For Si3Ge2Sn (Imm2), we search for the biaxial strain in the (001) plane that gives an in-plane stress of -0.5 GPa, within 0.1 GPa. Each run uses PET-OMat-S in UPET. Only -1, -0.5, +0.5 and +1 % are available as settings for the runs.

At +0.5 %, the first calculation yields 0.5 GPa.

So far the result is too high. We know that more stretching needs more tensile stress, so the next run uses -0.5 % and gives -0.6 GPa.

The result falls within the tolerance, and we stop after two runs.

Interpolation between the runs places an exact -0.5 GPa at roughly -0.409 %.